**Finding a set transverse speed of sound among crystals with the Heusler structure that contain nickel**

This search covers 9 crystals with the Heusler structure that contain nickel. The target transverse speed of sound is 1.554 km/s, within 0.090 km/s. Candidates are calculated one after the other with MACE-MPA-0 in MACE. Table: volume per atom for each candidate, from earlier calculations.

| candidate | volume per atom (Å³) |
|---|---|
| Al2NiRu | 12.767 |
| Ni2AuSb | 15.112 |
| InNi2Sn | 15.848 |
| TiAl2Ni | 13.770 |
| TiAlNi2 | 12.710 |
| Al2NiW | 13.479 |
| TaAl2Ni | 14.215 |
| MgNi2Sn | 14.649 |
| MgNi2Ge | 13.027 |

For crystals with the Heusler structure that contain nickel, earlier results link volume per atom and transverse speed of sound. A larger volume per atom mostly comes with a lower transverse speed of sound. The choice below follows this.

Run 1 is for InNi2Sn. It gives 1.302 km/s. The last result is too low, so the search moves to a smaller volume per atom. Ni2AuSb (15.112 Å³) gives 0.846 km/s. Ni2AuSb moved the value away from the target, against the rule of thumb. The volume per atom alone does not decide the result. The search continues. Since the value lies below the target, TaAl2Ni is chosen for its smaller volume per atom of 14.215 Å³. Its result is 1.602 km/s. It meets the target of 1.554 km/s within the tolerance. The search stops after three runs.